**Finding the biaxial strain in the (001) plane that gives CdTe (zinc blende) a chosen mean nearest-neighbour distance**

The mean nearest-neighbour distance of CdTe (zinc blende) is to reach 2.7964 Å within 0.0010 Å. The biaxial strain in the (001) plane needed is found by calculations with PBEsol in Quantum ESPRESSO. Of all settings, only -2.4, -1.2, 0, +1.2 and +2.4 % can be used for runs.

At +1.2 %: 2.8186 Å.

As stretching a crystal usually moves its atoms apart, a value that is too high points to -1.2 %. That run gives 2.8041 Å.

By a straight line through the last two runs, the target lies at about -2.5 %. Run at -2.4 %, the nearest available: 2.7971 Å.

Done: -2.4 %, 2.7971 Å, after three runs.